Suppose we need the mean nearest-neighbour distance of BaSrZr2O6 (P4/mmm) to be 2.2491 Å, within 0.0010 Å. We find the pressure that achieves this by calculating with rigid-ion Morse in LAMMPS at one setting after another. Only a fixed set of settings is available for the runs, namely 0, 2, 4, 6 and 8 GPa.

At 6 GPa, the starting point, the calculation yields 2.2344 Å.

The result so far is too low. Since pressure usually brings the atoms closer together, the next setting should lie on the side that corrects this, so we ran 4 GPa, which gave 2.2416 Å.

A linear estimate from the last two runs puts the target at roughly 1.9 GPa. The nearest setting available is 2 GPa, and the run there yields 2.2493 Å.

This meets the target within the tolerance, and the search stops here. All together, three runs were made.